Among 10 crystals of space group I-4m2 that contain oxygen, which one reaches a transverse speed of sound of 3.001 km/s, within 0.060 km/s? Candidates are calculated one by one with SevenNet-0 in SevenNet 0.13.0.

From earlier calculations, the volume per atom of each candidate is already known:

| candidate | volume per atom (Å³) |
|---|---|
| HfTiSiGeO8 | 10.98 |
| La2Ti3PdO10 | 12.64 |
| MgZn4O5 | 12.40 |
| Cu4SiGeO8 | 11.29 |
| Mg2Zn3O5 | 12.37 |
| TaVBi2O8 | 15.51 |
| Li2ScInO4 | 10.87 |
| Mg2Cu3O5 | 11.84 |
| Cd5S4O | 24.19 |
| La3Si2N3O4 | 12.03 |

Among crystals of space group I-4m2 that contain oxygen, a larger volume per atom mostly goes with a lower transverse speed of sound, at least in earlier results. That is a useful guide here.

First up is Li2ScInO4, which gives 3.421 km/s.

To bring the value down, La2Ti3PdO10 is next, as its volume per atom is larger (12.64 Å³). The result is 2.974 km/s.

This crystal matches 3.001 km/s within tolerance, which ends the search.